# A search among crystals of space group C2/m for a given heat capacity at 300 K

The aim of this search is to find which of 12 crystals of space group C2/m has a heat capacity at 300 K of 19.6 J/(K·mol of atoms), within 0.2 J/(K·mol of atoms). The heat capacity at 300 K is calculated for one candidate at a time with PBEsol in VASP. The volume per atom of each candidate is known from earlier calculations and is listed below.

```
candidate   volume per atom (Å³)
Al2O3                        9.4
NaLi2Y3S6                   20.5
TaP2                        15.6
YTlTeS                      28.4
K3LaY2Te6                   35.4
Cs2KLa3S6                   30.7
BaMg2BiAs                   29.7
Na2LiRh3O6                  10.3
TiO2                        11.8
Na3Sc2InS6                  20.1
BaSrCd4As4                  26.0
Sc2GaCu3O6                  12.1
```

The choice among the candidates draws on earlier results for crystals of space group C2/m, in which those with a larger volume per atom mostly also have a higher heat capacity at 300 K.

1. The first candidate is NaLi2Y3S6, whose heat capacity at 300 K comes out as 23.8 J/(K·mol of atoms).
2. The last result is too high, so a crystal with a smaller volume per atom was taken next: Al2O3, with a volume per atom of 9.4 Å³. It gave 16.2 J/(K·mol of atoms).
3. Joining the last two results by a straight line gives a volume per atom of about 14.4 Å³ for the target. Among those left, TaP2 (15.6 Å³) is nearest, and its result was 21.6 J/(K·mol of atoms).
4. The last two results, taken on a straight line, point to a volume per atom of approximately 13.3 Å³. This is best matched among the remaining crystals by Sc2GaCu3O6, with 12.1 Å³. The result was 19.7 J/(K·mol of atoms).

This crystal is therefore the one sought, and the search is concluded after four runs.